Calculations with HSE06 in the unnamed plane-wave code were used to find the pressure that brought the lattice parameter a of In2Co (Fddd) to 5.054 Å, within 0.005 Å. Settings available for the runs: 0, 2.5, 5, 7.5 and 10 GPa. Nothing in between could be run.

The first run, at 0 GPa, gave 5.105 Å.

Result too high. Because pressure usually shortens the lattice parameters, the search moved to 5 GPa, which returned 5.051 Å. The search ended here, since the result was inside the tolerance. Total: two runs.